The task is to find, among 9 crystals that contain hafnium, one whose formation energy is −2.99 eV/atom within 0.09 eV/atom. The formation energy comes from HSE06 calculations in VASP, run for one candidate at a time.

The volume per atom of each candidate is already known from earlier calculations:

\begin{tabular}{lrr}
\hline
candidate & structure & volume per atom (Å³) \\
\hline
ZrHfSiGeO8 & I-4m2 & 11.2 \\
Hf3Si3N8 & C2 & 11.5 \\
Ca2HfSe4 & I4/mmm & 27.8 \\
Ca2HfTiO6 & P4/mmm & 12.5 \\
SrHfN2 & R-3m & 14.1 \\
HfTi3Se8 & P1 & 20.7 \\
Sr2HfTiO6 & P4/mmm & 12.9 \\
HfIrAs & half-Heusler & 18.5 \\
HfIrSb & half-Heusler & 20.5 \\
\hline
\end{tabular}

Among crystals that contain hafnium, a larger volume per atom has mostly gone with a higher formation energy in earlier results, so the next candidate is chosen accordingly.

Starting with SrHfN2, the calculated formation energy is −1.50 eV/atom. That is too high, so the next pick has a smaller volume per atom: Hf3Si3N8, with 11.5 Å³. It gives −1.33 eV/atom. Against the rule of thumb, Hf3Si3N8 took the value further from the target. Clearly the volume per atom does not decide everything, and the search continues. To bring the value down, the next candidate has a smaller volume per atom: ZrHfSiGeO8 (11.2 Å³). The result is −3.05 eV/atom. That is within the tolerance, so this crystal is the one being looked for.